### Searching films that contain strontium for a wanted surface energy

This entry follows a search through 14 films that contain strontium for a surface energy of 0.74 J/m², within 0.02 J/m². Each candidate is calculated in turn with MACE-MPA-0, using MACE. Here is the mean nearest-neighbour distance for each candidate, taken from earlier calculations.

| candidate | crystal structure | film | mean nearest-neighbour distance (Å) |
|---|---|---|---|
| SrSi2(110) | I4_1/amd | 7.8 Å | 2.601 |
| Sr3P4(010) | Fdd2 | 8.6 Å | 2.580 |
| SrAlSi(11-20) | P-6m2 | 4.2 Å | 2.712 |
| SrMg2As2(11-20) | P-3m1 | 4.4 Å | 2.697 |
| Sr2TiSnO6(100) | I4/m | 11.2 Å | 2.066 |
| SrHfCO(11-20) | R3m | 3.4 Å | 2.130 |
| SrLaGaO4(100) | I4mm | 5.8 Å | 2.092 |
| Sr3Hg2(100) | P4/mbm | 13.7 Å | 3.386 |
| SrNi2As2(101) | I4/mmm | 11.6 Å | 2.483 |
| SrCuO2(001) | Cmcm | 8.0 Å | 2.044 |
| SrIn2Pt(001) | Cmcm | 16.0 Å | 2.876 |
| Sr2InSbN4(100) | C2/m | 5.8 Å | 2.308 |
| Sr2NiMoO6(100) | I4/m | 5.6 Å | 1.973 |
| SrCu2Sb2(100) | P4/nmm | 4.5 Å | 2.705 |

For films that contain strontium, earlier results point to a rule: a larger mean nearest-neighbour distance usually means a lower surface energy. That guides the choice of candidates. We start with SrCuO2(001), which gives 0.77 J/m². Too high. We move to a larger mean nearest-neighbour distance and try SrLaGaO4(100) (2.092 Å), which gives 1.14 J/m². Against the rule of thumb, SrLaGaO4(100) moved the result away from the target. The mean nearest-neighbour distance clearly isn't the whole story, so the search goes on. Since that is too high, we pick SrAlSi(11-20), whose mean nearest-neighbour distance is larger at 2.712 Å. Its result is 0.90 J/m². That is too high, so next comes a crystal with a larger mean nearest-neighbour distance: SrIn2Pt(001), at 2.876 Å. It gives 0.74 J/m². That matches the target of 0.74 J/m², so the search ends here.